Calculations with PET-OMat-S in UPET 0.3.1 show at which strain along [010] under uniaxial stress the transverse strain of Ga (Cmce) comes to 0.30 %, within 0.06 %. The available settings are -2, -1, +1 and +2 %. No others can be used.

We start at +1 %. The result is -0.27 %. A value that is too low calls for a change of setting. Since a crystal that is stretched in one direction usually shrinks across it, the change went toward -2 %. This gave 0.64 %. A linear estimate from the last two runs points to about -0.9 %. We run the closest setting, -1 %, and get 0.31 %. The value falls within the tolerance. The search took three runs in all.

All runs described above are listed here in order.

| strain (%) | transverse strain (%) |
|---|---|
| 1 | -0.27 |
| -2 | 0.64 |
| -1 | 0.31 |